The aim was to find which of 9 crystals that contain zinc had a longitudinal speed of sound of 3.84 km/s, within 0.08 km/s. The longitudinal speed of sound was calculated for one candidate at a time with CHGNet 0.3.0 in the chgnet package.

The table below records the mean nearest-neighbour distance of each candidate, taken from earlier calculations.

```
candidate    structure  mean nearest-neighbour distance (Å)
ZnCd3S4          P-43m                                 2.46
ZnCoO2              Cm                                 2.00
ZnFeNiO4          Imma                                 1.97
MgZn2O3           P3m1                                 2.00
TiZnNi3SiO8        R3m                                 1.85
ZnS           wurtzite                                 2.36
MgZnW2O8            P2                                 1.92
YZn          CsCl type                                 3.11
ZnSiP2           I-42d                                 2.30
```

Earlier results for crystals that contain zinc showed that those with a larger mean nearest-neighbour distance mostly had a lower longitudinal speed of sound. This trend guided the choice of candidates.

First, ZnFeNiO4 was calculated. Its longitudinal speed of sound came out as 5.16 km/s. Too high. A larger mean nearest-neighbour distance was sought, and ZnCd3S4, at 2.46 Å, gave 3.89 km/s. The match was found here, after two runs.